The target was a formation energy of −0.3939 eV/atom, within 0.0200 eV/atom, and the candidates were 9 crystals of three elements. I calculated them one at a time with r2SCAN in the unnamed plane-wave code.

For every candidate the mean atomic mass was already available, as listed below.

<table>
<tr><th>candidate</th><th>structure</th><th>mean atomic mass (u)</th></tr>
<tr><td>Al2SbP</td><td>R3m</td><td>52</td></tr>
<tr><td>InAgS2</td><td>I4/mcm</td><td>72</td></tr>
<tr><td>Mg6Se5S</td><td>R3</td><td>48</td></tr>
<tr><td>ZnPbS2</td><td>I4/mcm</td><td>84</td></tr>
<tr><td>MgScGe</td><td>P6_3/mmc</td><td>47</td></tr>
<tr><td>In2AgAu2</td><td>P-3m1</td><td>146</td></tr>
<tr><td>GaNi5P</td><td>P4/mmm</td><td>56</td></tr>
<tr><td>Ti3Co4Pt</td><td>R-3m</td><td>72</td></tr>
<tr><td>NiPdSn4</td><td>P4/mmm</td><td>107</td></tr>
</table>

In earlier results for crystals of three elements, the formation energy was mostly higher when the mean atomic mass was higher, which I used to pick the next candidate.

The search began with Al2SbP, for which I got −0.4176 eV/atom.

That was too low, so I took a crystal with a higher mean atomic mass next: GaNi5P, with a mean atomic mass of 56 u. It gave −0.4487 eV/atom.

The step to GaNi5P led away from the target, against expectation, so the mean atomic mass did not tell the whole story. The search continued. Since the value was too low, I went for InAgS2, with a higher mean atomic mass of 72 u. It came out at −0.3939 eV/atom.

Since that was close enough to −0.3939 eV/atom, this crystal was the one sought.